Searching among crystals of space group Cm for a crystal with a chosen volume per atom

Which of 13 crystals of space group Cm has a volume per atom of 12.8 Å³, to within 0.8 Å³? The volume per atom is calculated for one candidate after another with PBEsol in VASP.

The mean atomic mass is already known for each candidate and is listed below.

| candidate | mean atomic mass (u) |
|---|---|
| Na2HgSnSe3S | 79.3 |
| CuAg2Se2C3SN3 | 45.6 |
| TaWMo2As6 | 100.6 |
| Bi3SbTe4Se2 | 141.7 |
| TaNb3Al8 | 56.3 |
| LaP3O8 | 30.0 |
| MgZn4CdTe6 | 97.0 |
| Sc3Al4GaN8 | 26.5 |
| TaNbMo3 | 112.3 |
| MgZn2SnO4 | 42.2 |
| Mg6Sb3As | 58.6 |
| CsSrI3 | 120.2 |
| Mg2ZnHgTe2S2 | 79.2 |

For crystals of space group Cm, earlier results indicate that volume per atom is mostly larger where mean atomic mass is higher. The search uses this to pick candidates.

1. A first calculation on MgZn4CdTe6 yields 29.8 Å³.
2. Too high. Next is MgZn2SnO4, whose mean atomic mass of 42.2 u is lower, with a result of 13.1 Å³.

This crystal is the one that was looked for, and the search ends here.